The task is to find, among 11 crystals that contain cadmium, one with a band gap of 1.0 eV, within 0.1 eV. Candidates are calculated one after another with PBEsol in GPAW. All calculations start from structures previously relaxed with r2SCAN.

For all candidates, the mean atomic mass is known in advance:

| candidate | structure | mean atomic mass (u) |
|---|---|---|
| Cd3Se2S | Imm2 | 87.9 |
| Mg2Cd2Te2SeS | Pmm2 | 80.0 |
| Be5CdTe6 | P31m | 76.9 |
| HgCdTe2 | R3m | 142.1 |
| BeCd4Te3Se2 | Cm | 99.9 |
| ZnCd2C3N6 | C2/m | 34.2 |
| CdO | wurtzite | 64.2 |
| BeCdPb2As4 | I-42m | 104.4 |
| Cd4TeSeS2 | Amm2 | 90.0 |
| ZnCd3Se4 | Pm | 89.8 |
| Cd3BiSbAs2 | P-6m2 | 116.8 |

Among crystals that contain cadmium, a higher mean atomic mass has mostly gone with a smaller band gap in earlier results. This guides which candidate to try next.

Starting with Cd3BiSbAs2, we obtain 0.0 eV.

The result lies below the target, so we pick Mg2Cd2Te2SeS, whose mean atomic mass of 80.0 u is lower. Its result is 1.0 eV.

With this result inside the tolerance, the search stops here, after two runs.